The question is which of 10 crystals that contain zirconium has an elastic constant C11 of 343.54 GPa, to within 10.00 GPa. We answer it with SevenNet-l3i5+D3(BJ) calculations in SevenNet, one candidate at a time.

Earlier calculations provide the formation energy for every candidate, as the following table shows.

\begin{tabular}{lrr}
\hline
candidate & structure & formation energy (eV/atom) \\
\hline
ZrZnO3 & R3c & -2.5383 \\
ZrPbBr6 & P312 & -1.4270 \\
Zr2GeO6 & P-3m1 & -2.5878 \\
ScZrTiTaO8 & I-4 & -3.1588 \\
Zr2Se3S & P3m1 & -1.3947 \\
Ba2ZrSnO6 & P4/mmm & -2.8312 \\
Zr3Hf2O10 & R-3m & -3.4339 \\
ScZr2TaO8 & I-4 & -3.2697 \\
ZrHfSiGeO8 & I-4m2 & -2.9044 \\
ZrHfSn2Se2S6 & P3m1 & -1.0135 \\
\hline
\end{tabular}

For crystals that contain zirconium, earlier results link a higher formation energy to a lower elastic constant C11 in most cases, which directs the search. The search begins with ZrPbBr6, which yields 18.45 GPa. Since the result is too low, the next candidate has a lower formation energy. For Zr3Hf2O10 (−3.4339 eV/atom), we obtain 364.29 GPa. The last two results place the target at a formation energy of about −3.3135 eV/atom on a straight line. Nearest among the remaining crystals is ScZr2TaO8 (−3.2697 eV/atom), which gave 334.15 GPa. This crystal meets the requirement, and no further candidates need checking.